Which of the crystals with the cubic perovskite structure has the required volume per atom

We look among 13 crystals with the cubic perovskite structure for one with a volume per atom of 26.880 Å³, to within 1.000 Å³. Each candidate is calculated separately with PBE in the unnamed code.

The mean atomic mass is already known for every candidate and is listed below.

| candidate | mean atomic mass (u) |
|---|---|
| PtRuSe3 | 107 |
| CoIrSi3 | 67 |
| ZnCuH3 | 26 |
| TiCoH3 | 22 |
| NbPdRe3 | 152 |
| CuAuS3 | 71 |
| VCuSi3 | 40 |
| CsSnI3 | 126 |
| YTaSe3 | 101 |
| SrGaI3 | 108 |
| GaTlSe3 | 102 |
| MoBrF3 | 47 |
| TiCdTe3 | 109 |

In earlier results for crystals with the cubic perovskite structure, candidates with a higher mean atomic mass mostly showed a larger volume per atom. That trend guides the selection here.

We start with VCuSi3. It gives 17.735 Å³. Since the value is too low, the next choice is CoIrSi3, whose mean atomic mass of 67 u is higher. It yields 19.702 Å³. Too low. We move to a crystal with a higher mean atomic mass, namely GaTlSe3 (102 u), which gives 26.577 Å³. That result is within the tolerance, so this crystal is the one sought.